### Searching among crystals of four elements for a wanted band gap

We want to find, among 13 crystals of four elements, a crystal with a band gap of 3.802 eV, allowing 0.100 eV either way. The band gap is calculated for one candidate after another with rSCAN in GPAW. Before these calculations, the crystal structures had been relaxed with a different method, PBE. Here is the mean atomic mass of each candidate, known before the search begins.

| candidate | structure | mean atomic mass (u) |
|---|---|---|
| Al2GaInN4 | Pm | 37 |
| GaInCu2Te4 | I-4 | 103 |
| Co2ReWP2 | Pmn2_1 | 92 |
| ZnHgTeSe | Pmm2 | 118 |
| Al3Ga2Sb3As2 | Cm | 74 |
| Sc3AlGa2N6 | P3m1 | 32 |
| GaTlTeSe | C2 | 120 |
| GaInCu2S4 | I-4 | 55 |
| Li2HfWO6 | C2 | 47 |
| LiSn2SbO6 | R3 | 46 |
| GaCuAsBr | I2_12_12_1 | 72 |
| AlGa2InO6 | R3 | 38 |
| MgZnSi2O6 | Cm | 24 |

Among crystals of four elements, earlier results show that the band gap is mostly smaller when the mean atomic mass is higher. This guides our choice of candidate.

The first candidate is Al3Ga2Sb3As2, and its band gap comes out as 0.723 eV. Too low. The next candidate should have a lower mean atomic mass, so we take MgZnSi2O6, at 24 u, and get 3.768 eV. We are now close enough to the target of 3.802 eV, and this crystal is the one we wanted.